Which pressure brings InB7P8 (Pmm2) to the set mean nearest-neighbour distance

This search looks for the pressure that brings the mean nearest-neighbour distance of InB7P8 (Pmm2) to 1.868 Å, within 0.001 Å, using r2SCAN+D3(BJ) in VASP. Possible settings: 0, 1.5, 3 and 6 GPa only.

At 6 GPa the result is 1.859 Å. Next run: 3 GPa, chosen because the value is too low and pressure usually brings the atoms closer together. It gives 1.867 Å. The search ends with this run, as the result lies within the tolerance.